## Finding the biaxial strain in the (0001) plane at which Sc3In2N5 (R-3m) reaches a target volume per atom

Question: at which biaxial strain in the (0001) plane does the volume per atom of Sc3In2N5 (R-3m) reach 11.72 Å³, within 0.03 Å³? Calculations with PBEsol in VASP 6.6.1 answer it. Runs are possible only at -1.6, -0.8, 0, +0.8 and +1.6 %.

At +0.8 %, the first result is 11.88 Å³. With the value too high, the search turns to 0 %, because stretching a crystal usually gives it more volume. The run gives 11.74 Å³. The value falls within the tolerance. No further run is needed.